Target: an ionisation energy of 5.136 eV for Ge4Te3S (single layer), within 0.010 eV. The setting varied is biaxial strain in its plane, and the ionisation energy is calculated with PBE0@PBE using GPAW 26.7.0. Structures used here had been relaxed beforehand with PBE. Only the following settings can be checked: 0, +0.8, +1.6 and +2.4 %.

Starting at +0.8 % yields 4.945 eV.

That is too low, and one run does not show which way to go. A second run at +2.4 % gives 5.131 eV. Result within tolerance: +2.4 %, giving 5.131 eV. Runs made: two runs.